The question addressed here is at which pressure the band gap of KHF2 (I4/mcm) comes to 10.206 eV within 0.070 eV. Calculations with HSE06@PBE in GPAW 26.7.0 provide the answer. The crystal structures were relaxed beforehand with PBEsol. Calculations are available only at the settings 0, 4, 8 and 16 GPa.

At 0 GPa, the initial run gives 9.419 eV. The value from the first run, made at the end of the available range, is too low. The search accordingly moves to the settings that remain on one side, beginning with 4 GPa, which gives 9.897 eV. A straight line through the last two runs reaches the target at about 6.6 GPa. The nearest available setting is 8 GPa, which gives 10.251 eV. This value lies within the tolerance of the target, so the search stops here.